## Target elastic constant C13 within crystals that contain vanadium: candidate search

From 8 crystals that contain vanadium, a crystal with an elastic constant C13 of 92 GPa, within 2 GPa, is to be found. Candidates are calculated singly with r2SCAN in VASP 6.6.1. The table below lists the formation energy of every candidate, as obtained in earlier calculations.

```
candidate  structure  formation energy (eV/atom)
VAl3          I4/mmm                     -0.3459
V2Al          I4/mmm                     -0.2278
V2In          I4/mmm                     -0.0129
V2Sn          I4/mmm                     -0.0879
TaV2N3           R32                     -1.3527
VN           WC type                     -1.3864
V2Ga          I4/mmm                     -0.2470
VN         NiAs type                     -1.2517
```

The choice is guided by a trend seen in earlier results for crystals that contain vanadium: as the formation energy rises, the elastic constant C13 mostly falls.

For V2Ga, the first candidate, the elastic constant C13 comes out as 112 GPa. Since the value is too high, V2In is calculated next for its higher formation energy of -0.0129 eV/atom. The result is 92 GPa. The crystal sought is thus identified after two runs.